Searching crystals that contain gallium for a target band gap

The task is to identify which of 9 crystals that contain gallium reaches a band gap of 5.5 eV within 0.1 eV. Calculations with G0W0@PBE in VASP treat one candidate at a time. Before these calculations, all structures were relaxed with PBE.

The table below lists each candidate together with its mean atomic mass, which is known beforehand.

```
candidate   structure  mean atomic mass (u)
GaInS3            R32                  56.1
AlGa3As2P2         Cm                  56.0
AlGaInP3         Imm2                  50.7
Ga4P3N          P-4m2                  48.2
AlGa3As3P        Amm2                  61.5
CaYGaO4          I4mm                  37.5
YGa3N4             Pm                  44.3
Al5GaAs5P          Pm                  50.9
Ga3As2P          Imm2                  65.0
```

Within crystals that contain gallium, earlier results link a higher mean atomic mass to a smaller value of band gap in most cases. The candidates are chosen accordingly.

The search starts with Al5GaAs5P, whose band gap comes out as 1.9 eV. This result is too low, so the next candidate has a lower mean atomic mass: CaYGaO4, with 37.5 u. It gives 5.5 eV. This is the crystal that was looked for, and the search ends.